Using rev-vdW-DF2 in CP2K, we calculate the maximum zone-centre phonon frequency without LO shift of 14 crystals that contain arsenic one at a time until one comes to 764.0 cm⁻¹, within 20.0 cm⁻¹. We already have the mean atomic mass for all candidates. These values are listed here.

| candidate | structure | mean atomic mass (u) |
|---|---|---|
| Cu3As | ReO3 type | 66.4 |
| GePbAs2 | R3m | 107.4 |
| GaAs | zinc blende | 72.3 |
| BAs | zinc blende | 42.9 |
| K2CuAsCl6 | Fm-3m | 42.9 |
| ZnSnAsP | Pmm2 | 72.5 |
| Ga2InAsP2 | P3m1 | 65.2 |
| ScInAsCl | R3m | 67.5 |
| GaInSbAs | Pmm2 | 95.3 |
| GaInSbAs | R3m | 95.3 |
| As2Te2S | R3m | 87.4 |
| Ga3AuAs2Se2 | P-4m2 | 89.2 |
| B3As2P | Imm2 | 35.5 |
| SrFe2As2 | I4/mmm | 69.8 |

Among crystals that contain arsenic, a higher mean atomic mass has mostly gone together with a lower maximum zone-centre phonon frequency without LO shift in earlier results, and we use this to choose. The search begins with GaAs, which gives 241.3 cm⁻¹. To bring the value up, we pick B3As2P, whose mean atomic mass of 35.5 u is lower. This yields 761.6 cm⁻¹. The search is therefore over: this crystal meets the requirement.